The effective electron mass across crystals of three elements: finding a match to a target

Which of 12 crystals of three elements has an effective electron mass of 0.51 mₑ, to within 0.05 mₑ? We calculate the effective electron mass with r2SCAN+rVV10 in VASP, one candidate at a time. Before these calculations, the structures were relaxed using PBE, which is not the method used for the values here. The following table collects the band gap of the candidates, as found in earlier calculations.

| candidate | band gap (eV) |
|---|---|
| Cd2TeS (Cm) | 0.8 |
| Mg2Sn3O8 (P6_3mc) | 2.5 |
| Mg2Hf3O8 (P6_3mc) | 5.0 |
| AlGa4N5 (R3m) | 2.2 |
| Al6AsP5 (P3m1) | 1.9 |
| ScAlO3 (Cm) | 4.8 |
| SiGe3O8 (P3) | 3.9 |
| ScTaO4 (P2_1/c) | 4.1 |
| AlGa3P4 (R3m) | 1.8 |
| SnCO4 (Cc) | 2.2 |
| ZnCO3 (R-3c) | 4.2 |
| ScInSe3 (Cm) | 0.9 |

Among crystals of three elements, a larger band gap has mostly gone together with a larger effective electron mass in earlier results, and we use this to choose.

1. We calculate ZnCO3 first and obtain 0.65 mₑ.
2. That is too high, so next we take a crystal with a smaller band gap: SiGe3O8, whose band gap is 3.9 eV. It gives 0.51 mₑ.

So this crystal is the answer, matching 0.51 mₑ closely enough.